Which thickness of a hydrogen-capped film with (001) faces gives SiGe (Pmma) a minimum direct gap of 2.59 eV, to within 0.07 eV? This is determined by calculations with HSE06@PBE in GPAW 26.7.0. All calculations start from structures previously relaxed with PBE. Runs are possible at 5.6, 11.2, 16.8 and 22.4 Å only.

The first run, at 11.2 Å, gives 1.78 eV.

This is under the target. A second point is needed to see which way to move, so the next run is at 5.6 Å: 2.59 eV. This is within the tolerance, and the search ends after two runs.